In this example we ask which of 11 crystals of space group P-4m2 has a minimum direct gap of 3.6 eV, within 0.1 eV. The minimum direct gap is calculated for one candidate at a time, using HSE06 in VASP. These calculations start from crystal structures that had been relaxed with PBE.

We already know the mean atomic mass of all candidates. It is listed below.

| candidate | mean atomic mass (u) |
|---|---|
| GaAlAs2 | 62 |
| HfTi3O8 | 38 |
| ZrTiO4 | 34 |
| Si3Ge | 39 |
| Be2TeS | 44 |
| ZrHf2GeO8 | 54 |
| HfTiS4 | 59 |
| Zr2HfTiSe8 | 87 |
| GaAlN2 | 31 |
| Al2SbAs | 63 |
| GaIn3As2P2 | 78 |

It helps to know a trend seen in earlier results for crystals of space group P-4m2: a higher mean atomic mass usually comes with a smaller minimum direct gap. We rely on this trend when picking candidates.

Our starting candidate is GaAlAs2, whose minimum direct gap is found to be 1.7 eV.

Since the value is too low, the next candidate should have a lower mean atomic mass. We take ZrTiO4 (34 u) and find 3.9 eV.

A straight line through the last two results places the target at a mean atomic mass of about 38 u. Of the remaining candidates, HfTi3O8 comes nearest, with 38 u, and it gives 3.6 eV.

Since the value lies within the tolerance, this is the crystal we set out to find. In total the search required three runs.